Finding the pressure that gives CdO (rock salt) a wanted density

For CdO (rock salt), we search for the pressure that yields a density of 8.101 g/cm³, allowing a deviation of 0.020 g/cm³. Each trial is a calculation with PBE in CP2K. For this question we are restricted to runs at 0, 2, 4, 6 and 8 GPa.

Starting at 4 GPa, we obtain 7.986 g/cm³.

The result up to this point is too low. It is known that pressure raises the density, so the setting has to be shifted accordingly, and with 6 GPa the calculation gives 8.096 g/cm³.

That is within the tolerance around the target of 8.101 g/cm³, which brings the search to an end.